The search is for a crystal among 13 films that contain indium whose minimum direct gap is 1.084 eV, within 0.040 eV. Candidates are calculated one at a time with WC in SIESTA. From earlier calculations, the mean nearest-neighbour distances of the candidates are as follows.

| candidate | crystal structure | film | mean nearest-neighbour distance (Å) |
|---|---|---|---|
| AgInTe2(11-20) | R3m | 7.0 Å | 2.75 |
| GaIn2P3(100) | I-4m2 | 6.1 Å | 2.47 |
| In2O3(0001) | R-3c | 9.7 Å | 2.10 |
| InBi(110) | zinc blende | 9.7 Å | 2.92 |
| InBP2(11-20) | R3m | 7.4 Å | 2.11 |
| ScAlInN3(100) | – | 10 Å, Sc at the surface | 1.97 |
| AlInAs2(11-20) | R3m | 6.3 Å | 2.51 |
| AlGaInN3(100) | – | 10 Å, Ga at the surface | 1.95 |
| GaInAsP(11-20) | R3m | 6.1 Å | 2.46 |
| In3As2N(100) | Imm2 | 8.0 Å | 2.31 |
| AlIn2N3(100) | – | 10 Å, In at the surface | 1.98 |
| In2PN(11-20) | P3m1 | 5.8 Å | 2.24 |
| In2SbAs(11-20) | R3m | 6.7 Å | 2.70 |

Among films that contain indium, a larger mean nearest-neighbour distance has mostly gone together with a smaller minimum direct gap in earlier results, and the choice of candidates follows this trend.

For AlIn2N3(100), the first candidate, the calculated minimum direct gap is 0.902 eV. The value falls short of the target, so the search moves to a smaller mean nearest-neighbour distance, taking AlGaInN3(100) (1.95 Å). Its result is 1.099 eV. This crystal meets the target, and the search ends after two runs.